At what biaxial strain in the (001) plane does the volume per atom of Co2Ni3Si10 (I4/mmm) reach 12.56 Å³, within 0.02 Å³? Calculations with PBEsol in the unnamed plane-wave code are used to answer this. The available settings are limited to -4.5, -3, -1.5 and 0 %.

At 0 %, the first run yields 12.71 Å³. The value so far is too high. Since stretching a crystal usually gives it more volume, the next setting is −1.5 %, which gives 12.55 Å³. At −1.5 %, with 12.55 Å³, the result lies within the tolerance, and the search ends after two runs. By interpolation, the setting for exactly 12.56 Å³ is about −1.41 %.